**Change in volume per atom across iron-doped crystals that contain phosphorus and the search for a target value**

Which of these 12 iron-doped crystals that contain phosphorus has a change in volume per atom of -0.91 %, within 0.04 %? To find out, I calculate the change in volume per atom for one candidate at a time with PBEsol in VASP 6.6.1.

For reference, these are the distances to the site's neighbours of the candidates, known from earlier calculations:

| candidate | crystal structure | defect | mean distance to neighbours (Å) |
|---|---|---|---|
| CdSiP2 | I-42d | Fe-doped, cell of 40 atoms | 2.32 |
| AlGa3P4 | P-43m | Fe-doped, cell of 32 atoms | 2.26 |
| Ru2P | antifluorite | Fe-doped, cell of 24 atoms | 2.42 |
| AlGa4InP6 | P3m1 | Fe-doped, cell of 36 atoms | 2.26 |
| AlGa2P3 | P3m1 | Fe-doped, cell of 24 atoms | 2.24 |
| Ga3AsP2 | P3m1 | Fe-doped, cell of 24 atoms | 2.22 |
| AlInAsP | P3m1 | Fe-doped, cell of 36 atoms | 2.36 |
| Al2Ga2As3P | Pm | Fe-doped, cell of 32 atoms | 2.36 |
| GaInP2 | Cm | Fe-doped, cell of 32 atoms | 2.29 |
| AlGaPN | P3m1 | Fe-doped, cell of 36 atoms | 2.17 |
| TiPN3 | Amm2 | Fe-doped, cell of 30 atoms | 1.94 |
| ZrCuSiP | P4/nmm | Fe-doped, cell of 32 atoms | 2.43 |

Earlier results for iron-doped crystals that contain phosphorus show that those with a larger distance to the site's neighbours mostly have a larger change in volume per atom, so I used that to guide the choice.

The first calculation, for Fe-doped Ga3AsP2, gave -1.76 %. The result lies below the target. The next candidate was Fe-doped ZrCuSiP, with a larger distance to the site's neighbours of 2.43 Å, and it gave -0.42 %. That is too high, so the next candidate has a smaller distance to the site's neighbours: Fe-doped GaInP2, with 2.29 Å. It gave -0.70 %. Since the result is above the target, I moved to a smaller distance to the site's neighbours and took Fe-doped AlGa2P3 (2.24 Å), which gave -1.33 %. That is too low, so the next candidate has a larger distance to the site's neighbours: Fe-doped AlGa3P4, with 2.26 Å. It gave -0.89 %. Since that is close enough to -0.91 %, this crystal is the one the search was meant to find, and the search ends after five runs.